To find which of 10 films that contain gallium has an electron affinity of 4.437 eV, within 0.080 eV, we run PBEsol calculations in SIESTA 5.4.2 on one candidate at a time. Before these calculations, the structures had been relaxed with a different method, PBE.

We start from the band gap values of the candidates, which come from earlier calculations:

\begin{tabular}{lrrr}
\hline
candidate & crystal structure & film & band gap (eV) \\
\hline
MgScGaO4(11-20) & R3m & 5.0 Å & 3.030 \\
GaN(110) & zinc blende & 8.0 Å & 1.436 \\
GaInAsP(11-20) & R3m & 4.1 Å & 1.796 \\
Sc2GaN3(010) & Immm & 4.5 Å & 1.275 \\
CsGaS2(001) & C2/c & 8.3 Å & 2.722 \\
Ga3AlAs4(11-20) & P3m1 & 6.1 Å & 0.910 \\
AlGaWO6(100) & P-42\_1m & 9.2 Å & 1.273 \\
GaAlP2(11-20) & P3m1 & 5.8 Å & 1.114 \\
Ga4InSb5(11-20) & R3m & 4.5 Å & 1.059 \\
GaInSbAs(11-20) & R3m & 4.4 Å & 1.313 \\
\hline
\end{tabular}

We can use a trend from earlier results: in films that contain gallium, a larger band gap usually comes with a smaller electron affinity.

1. We start with GaInSbAs(11-20). Its electron affinity comes out as 3.658 eV.
2. That is too low, so the next crystal should have a smaller band gap: Ga3AlAs4(11-20), with 0.910 eV. It gives 4.397 eV.

So this is the crystal we wanted, found after two runs.